The question here is which pressure brings the minimum direct gap of NaInO2 (R-3m) to 2.46 eV within 0.04 eV. It is answered with PBE calculations in ABINIT 10.8.3. At settings other than 0, 5, 10 and 20 GPa, no runs could be done.

Starting at 0 GPa gives a value of 2.01 eV. With the first run at the limit of the range and its value too low, only the settings on the far side were left to try. 5 GPa came next and gave 2.23 eV. From a straight line through the last two runs, the target should be reached near 10.2 GPa. The run at 10 GPa, the nearest available setting, gives 2.43 eV. This meets the target within the tolerance, which ended the search.

For reference, the runs above are listed in the table below in the order they were performed.

```
pressure (GPa)  minimum direct gap (eV)
0                                  2.01
5                                  2.23
10                                 2.43
```